**Finding a crystal with a target volume per atom among crystals of space group P4mm that contain platinum**

This search asks which of 10 crystals of space group P4mm that contain platinum reaches a volume per atom of 12.9 Å³, with a tolerance of 0.2 Å³. The calculations use PBE in CP2K 2026.2 and treat the candidates one by one. We already know the mean atomic mass for all candidates, and it is listed below.

```
candidate    mean atomic mass (u)
CoPtSiGe                       89
Ti3Ta2CuPt4                   135
Al2CuPt                        78
CuPtIrRu                      138
LaYPt4Ge4                     130
ZrTaZnPt                      133
PdPtGe2                       112
AlPt2Ir2As                    146
Ni3PtSi4                       60
ScTaZnPt                      122
```

A helpful pattern comes from earlier results for crystals of space group P4mm that contain platinum: when the mean atomic mass is higher, the volume per atom is mostly larger too. We use this to decide where to look.

1. Our first choice is PdPtGe2. Its volume per atom turns out to be 16.5 Å³.
2. Since the result is too high, the next candidate should have a lower mean atomic mass. Al2CuPt, at 78 u, gives 14.6 Å³.
3. The result is too high. Following our rule, we turn to Ni3PtSi4, which has a lower mean atomic mass of 60 u, and obtain 12.6 Å³.

At this point the search has come to an end without a match. Judging from the results so far and the rule that guided the search, the crystal we are looking for should have a mean atomic mass between 60 u and 78 u. However, none of the candidates we have not yet tried falls in that range, so there is nothing left to test. The closest result we obtained was that of Ni3PtSi4, at 12.6 Å³, after three runs in total.